**Finding the biaxial strain in the (0001) plane that gives Cu6PtIr3 (P-6m2) a chosen in-plane stress**

We searched for the biaxial strain in the (0001) plane that gave Cu6PtIr3 (P-6m2) an in-plane stress of -13.3 GPa, within 1.0 GPa. The calculations used PBEsol in the unnamed code. Runs were possible only at -2.4, -1.2, +1.2 and +2.4 %.

We started at +1.2 %. The result was 5.3 GPa.

So far the result was too high. It is known that more stretching needs more tensile stress. That pointed to -2.4 % as the next setting. The run gave -13.0 GPa. That fell within the tolerance. No further run was needed.